Here is the search for an effective electron mass of 0.75 mₑ, within 0.01 mₑ, among 8 crystals of space group P4/mmm that contain fluorine. The effective electron mass was calculated for one candidate at a time, with mBJ in VASP. These calculations start from structures relaxed earlier with PBEsol.

The candidates' band gaps, from calculations done earlier, are set out in this table:

| candidate | band gap (eV) |
|---|---|
| CsKF2 | 8.333 |
| CsTlF2 | 4.351 |
| InHF2 | 4.859 |
| CsAgF2 | 4.131 |
| K2ZnCdF6 | 6.483 |
| Al2InF9 | 8.331 |
| CsRbF2 | 8.220 |
| Al2GaF9 | 8.910 |

I chose candidates with one trend in mind: in earlier results for crystals of space group P4/mmm that contain fluorine, those with a larger band gap tend to have a larger effective electron mass.

For CsRbF2, the first candidate, the effective electron mass came out as 0.73 mₑ. With the result too low, I turned to CsKF2, which has a larger band gap (8.333 eV), and obtained 0.75 mₑ. This crystal fits the target, so no further candidates needed checking.